We look for a crystal with a maximum zone-centre phonon frequency without LO shift of 78.3 cm⁻¹, allowing 10.0 cm⁻¹. There are 12 candidates, all crystals of two elements. The calculations use PBE in VASP, one candidate at a time. The table below gives the volume per atom for each candidate. The values come from earlier calculations.

<table>
<tr><th>candidate</th><th>structure</th><th>volume per atom (Å³)</th></tr>
<tr><td>Rb3As</td><td>P6_3/mmc</td><td>44.967</td></tr>
<tr><td>AlCu3</td><td>P4/mmm</td><td>12.560</td></tr>
<tr><td>PtSi</td><td>P4/nmm</td><td>14.808</td></tr>
<tr><td>ZrSi</td><td>rock salt</td><td>19.652</td></tr>
<tr><td>PdTe</td><td>NiAs type</td><td>22.033</td></tr>
<tr><td>TaGe</td><td>P6_3/mmc</td><td>22.206</td></tr>
<tr><td>InSb</td><td>P4/mmm</td><td>28.141</td></tr>
<tr><td>InSb</td><td>CsCl type</td><td>27.550</td></tr>
<tr><td>RuSi</td><td>CsCl type</td><td>12.649</td></tr>
<tr><td>TaMo</td><td>Cmmm</td><td>16.903</td></tr>
<tr><td>NaHg2</td><td>P6/mmm</td><td>25.913</td></tr>
<tr><td>TaAl12</td><td>Im-3</td><td>17.315</td></tr>
</table>

For crystals of two elements, those with a larger volume per atom mostly have a lower maximum zone-centre phonon frequency without LO shift. This guides the choice.

The first candidate is PdTe. Its maximum zone-centre phonon frequency without LO shift comes out as 167.8 cm⁻¹.

Above the target. The next candidate, InSb (P4/mmm), has a larger volume per atom of 28.141 Å³. It gives 80.4 cm⁻¹.

The search ends with InSb (P4/mmm). Its value of 80.4 cm⁻¹ meets the target.